Setting the volume per atom of LiF (rock salt) by means of share of Li replaced by Na

The volume per atom of LiF (rock salt) depends on the share of Li replaced by Na. The aim is a value of 11.227 Å³, within 0.200 Å³. The runs use PBEsol in Quantum ESPRESSO. Calculations are available only at 0, 33.3, 66.7 and 100 %.

The starting point is 0 %. There the value is 8.038 Å³. The first run used an extreme setting. Its value was too low. Only settings on one side remain. The next run uses 33.3 %. It gives 9.670 Å³.

By a straight line through the last two results, the target lies at about 65 %. Of the available settings, 66.7 % is nearest. It yields 11.116 Å³. The tolerance is met. The search took three runs in total.